**Maximum gap near the Fermi level of AlAgS2 (P3m1) as a function of share of S replaced by Te: locating a target value**

This section determines, by LDA calculations in CP2K, the share of S replaced by Te that brings the maximum gap near the Fermi level of AlAgS2 (P3m1) to 1.254 eV with a tolerance of 0.020 eV. Structural relaxation was carried out separately, with HSE06, before the present calculations were run. The available runs are restricted to 0, 2.78, 5.56 and 12.5 %.

At 5.56 %, the starting point, the result is 1.196 eV. That is too low, but which way to go is not yet known from one run. A trial at 2.78 % gives 1.241 eV. The result is within tolerance, which concludes the search.